Searching crystals that contain niobium for a wanted Young's modulus

The goal here is to find, among 15 crystals that contain niobium, one with a Young's modulus of 277.8 GPa, within 10.0 GPa. Candidates were calculated one after another with PET-OMat-S in UPET.

Below, each candidate is listed with its mean nearest-neighbour distance as found in earlier calculations.

| candidate | structure | mean nearest-neighbour distance (Å) |
|---|---|---|
| NbRh3 | Cu3Au type | 2.7567 |
| TiNbAl2Cu4 | Pmm2 | 2.6606 |
| YHfNbAl | Pmm2 | 3.0121 |
| Hf3Nb3B4 | Amm2 | 2.2506 |
| NaNbO2 | P6_3/mmc | 2.2299 |
| NbCo | CsCl type | 2.6784 |
| ScNbSn2 | Pmn2_1 | 2.8495 |
| TiNb2Al9 | C2/m | 2.7071 |
| Nb3Co3SiGe2 | P-62m | 2.4670 |
| HfNb2Mo3N6 | P-62m | 2.2033 |
| NbMoSi4 | Cmmm | 2.6554 |
| TaNb3P4 | Cc | 2.5428 |
| Nb4CN2 | I-4m2 | 2.1863 |
| Ti3NbN4 | P4/mmm | 2.1139 |
| Nb4C3N2 | C2/m | 2.1029 |

Within crystals that contain niobium, the mean nearest-neighbour distance and the Young's modulus have mostly moved in opposite directions in earlier results: a larger mean nearest-neighbour distance, a lower Young's modulus. That helps decide where to look.

The search begins with Ti3NbN4, which gives 359.9 GPa. That is too high, so a crystal with a larger mean nearest-neighbour distance comes next: Hf3Nb3B4, with a mean nearest-neighbour distance of 2.2506 Å. It gives 283.0 GPa. That matches the target of 277.8 GPa, and the search ends with this crystal.